We searched for the biaxial strain in the (001) plane at which the volume per atom of TaReMo2P4 (Pmm2) equals 14.424 Å³ to within 0.030 Å³. All runs used PET-MAD-S 1.6 as implemented in UPET 0.3.1. No setting other than -2, -1, 0, +1 and +2 % is accessible to the calculations.

We started at +2 % and obtained 14.954 Å³. So far the result is too high. It is known that stretching a crystal usually gives it more volume. The search therefore moves to +1 %. There the value is 14.775 Å³. A linear estimate from the last two runs places the target near -1.0 %. We used the nearest available setting, -1 %, and obtained 14.433 Å³. This lies within the tolerance of the target value. No further runs are needed.